To see where the band gap of Na2CO3 (C2/m) comes to 7.495 eV within 0.007 eV, I varied the biaxial strain in the (001) plane and calculated each case with mBJ in VASP 6.6.1. I should mention that the geometries were relaxed beforehand with r2SCAN. Runs are possible only at -1.5, 0, +1.5 and +3 %.

Starting at -1.5 %, I got a value of 7.476 eV.

The value from my first run was too low, and that run had used the last setting available in that direction. That left one side only, so I tried +1.5 % and got 7.542 eV.

From a linear estimate based on the last two results, the target should lie near -0.6 %. I ran the closest available setting, 0 %, and got 7.510 eV.

I could not find a setting within the tolerance. The target, 7.495 eV, lies between what I got for -1.5 % and for 0 %, which are next to each other in the list. 0 % is closer, with 7.510 eV, and linear interpolation suggests the target would be reached near -0.7 %.